A worked example: setting the volume per atom of Zr5CuPb3 (P6_3/mcm) through the pressure

We wish to determine the pressure that brings the volume per atom of Zr5CuPb3 (P6_3/mcm) to 21.69 Å³, to within 0.02 Å³. The calculations are made in VASP 6.6.1 with PBE. It should be kept in mind that runs are possible at 0, 0.5, 1 and 2 GPa and at no other settings.

We begin at 0 GPa and obtain 22.11 Å³. The value so far is too high. We know that pressure lowers the volume per atom, so the next setting to try is 1 GPa. It gives 21.90 Å³.

A straight line through the last two results reaches the target at about 2.00 GPa. The nearest available setting is 2 GPa, which gives 21.70 Å³. The value agrees with the target of 21.69 Å³ within the tolerance, which concludes the search after three runs.